Target: Young's modulus = 233 GPa ± 7 GPa. Candidates: 11 crystals that contain aluminium. Method: MACE-MPA-0 in MACE, one candidate per run.

The volume per atom of each candidate is known from earlier calculations and is listed below.

```
candidate,structure,volume per atom (Å³)
YAlAsN,P3m1,20.689
AlAu2BiO4,P-3m1,14.628
Al2GaIn3Sb6,P-4m2,32.825
TaAl2Ni,I-4m2,14.755
AlGa3InSbAs4,Cm,26.014
Hf2Ti2AlN5,Imm2,10.392
AlGaIn3As3N2,Cm,20.613
AlCoNiCu,F-43m,11.617
HfAlNi6,P4/mmm,12.132
AlIn3Cd2O8,R-3m,13.489
BaCaAl7Ga,P2,22.420
```

Rule from earlier results, limited to crystals that contain aluminium: a larger volume per atom mostly goes with a lower Young's modulus. This rule guides the choice. The first run, on AlGaIn3As3N2, yields 72 GPa. The result falls short of the target. The next candidate has a smaller volume per atom: Hf2Ti2AlN5 (10.392 Å³), giving 352 GPa. A straight line through the last two results puts the target at a volume per atom of about 14.736 Å³. Of the crystals left, TaAl2Ni comes nearest, with 14.755 Å³, and gives 133 GPa. From a straight line through the two latest results, the volume per atom sought is about 12.763 Å³, so HfAlNi6, whose volume per atom of 12.132 Å³ is nearest among those remaining, is calculated next. It gives 232 GPa. This is the crystal sought. The search is complete after four runs.